The task is to find, among 9 crystals that contain zirconium, a crystal whose Fermi velocity is 5.8 ×10⁵ m/s within 0.1 ×10⁵ m/s. I run LDA in GPAW 26.7.0 for one candidate after another. For the structures themselves I relied on a prior relaxation with r2SCAN.

I list the known mean atomic mass for each candidate here.

```
candidate  structure  mean atomic mass (u)
ZrSi2       fluorite                 49.13
SrZrPI           R3m                 84.18
ZrTaSiGe        Pmmm                 93.22
ZrTiN2        P4/mmm                 41.78
Zr2Cu         I4/mmm                 82.00
ZrTiCN           R3m                 41.28
ZrBeB          P-6m2                 37.02
ZrMoN2        P4/mmm                 53.80
ZrWSiC           R3m                 78.79
```

I choose the candidates using a trend from earlier results: among crystals that contain zirconium, the Fermi velocity is mostly lower where the mean atomic mass is higher.

The first candidate is SrZrPI, and its Fermi velocity comes out as 1.6 ×10⁵ m/s. The result is below the target. I therefore choose ZrBeB, with a lower mean atomic mass of 37.02 u, and get 5.7 ×10⁵ m/s. This is the crystal I was after, which ends the search.